Candidates from 8 films that contain sulfur are calculated one by one with r2SCAN in the unnamed plane-wave code until one has an ionisation energy of 4.6 eV within 0.1 eV. Earlier calculations give the following values of mean nearest-neighbour distance for the candidates.

```
candidate	crystal structure	film	mean nearest-neighbour distance (Å)
PbS(001)	rock salt	9.0 Å	2.88
ZnCd2Hg2S5(010)	Cm	4.1 Å	2.38
SnSeS(110)	Imma	13.5 Å	2.58
KAuS(100)	Cmcm	12.5 Å	2.61
Na2In3AgS6(010)	C2/m	11.3 Å	2.54
Be3CdSeS3(11-20)	R3m	7.2 Å	2.14
SiS2(110)	I-42d	11.7 Å	2.09
LaAgSO(100)	P4/nmm	4.1 Å	2.38
```

The choice uses the trend found earlier for films that contain sulfur: a larger mean nearest-neighbour distance mostly comes with a lower ionisation energy.

We start with Be3CdSeS3(11-20), whose ionisation energy comes out as 5.9 eV. Since the result is too high, we turn to a larger mean nearest-neighbour distance and take Na2In3AgS6(010) (2.54 Å). It gives 5.5 eV. A larger mean nearest-neighbour distance should lower the result, so KAuS(100) (2.61 Å) is calculated next, giving 4.6 eV. This crystal matches the target of 4.6 eV within tolerance and is the one sought, found after three runs.